Which pressure gives VB2 (P6/mmm) a basal-plane Drude plasma energy of 6.02 eV? The tolerance is 0.01 eV. Runs with LDA in VASP settle this. Each run must use one of the settings 0, 5, 10 and 15 GPa.

Starting at 15 GPa gives a value of 6.19 eV. The first setting tried was the outermost one available. The value it produced was too high. Only one direction is left open. The next run uses 5 GPa and returns 6.02 eV. This value counts as a match for the target of 6.02 eV. The search ends here.